Using UPET 0.3.1 with PET-OMAD-S, the defect formation energy was computed candidate by candidate to find which of 9 point defects in crystals that contain zirconium comes to 0.469 eV within 0.100 eV.

Each candidate's outward shift of the neighbours has been obtained in earlier calculations. The values are summarised in the following table.

| candidate | crystal structure | defect | mean outward shift of neighbours (Å) |
|---|---|---|---|
| Zr3CN | R3c | N vacancy, cell of 29 atoms | 0.08 |
| Zr2HfCN2 | Immm | N vacancy, cell of 29 atoms | 0.06 |
| Zr4HfTiSi4 | P4/m | Ti-on-Zr antisite, cell of 30 atoms | -0.05 |
| Zr2Hf3N5 | C2/m | N vacancy (next to 3 Hf and 3 Zr), cell of 29 atoms | 0.03 |
| ZrHfTi2N4 | C2/m | Zr vacancy, cell of 31 atoms | 0.04 |
| ZrHf2SeS5 | – | Se-on-S antisite (site 2 of 3), sheet, cell of 36 atoms | 0.02 |
| Zr2Al3Au | R-3m | Al-on-Au antisite, cell of 48 atoms | 0.03 |
| Zr2Rh | I4/mcm | Rh vacancy, cell of 23 atoms | -0.04 |
| ZrTi2N3 | I4/mmm | Ti-on-Zr antisite, cell of 30 atoms | -0.06 |

For point defects in crystals that contain zirconium, earlier results indicate that the defect formation energy is mostly higher where the outward shift of the neighbours is larger. This relation was used to choose candidates. For the Al-on-Au antisite in Zr2Al3Au, the first candidate, the result is 0.630 eV. The value lies above the target. The search therefore moves to the Se-on-S antisite in ZrHf2SeS5, whose outward shift of the neighbours of 0.02 Å is smaller, and obtains 0.409 eV. Because this result lies within the tolerance, this crystal is the one sought, identified after two runs.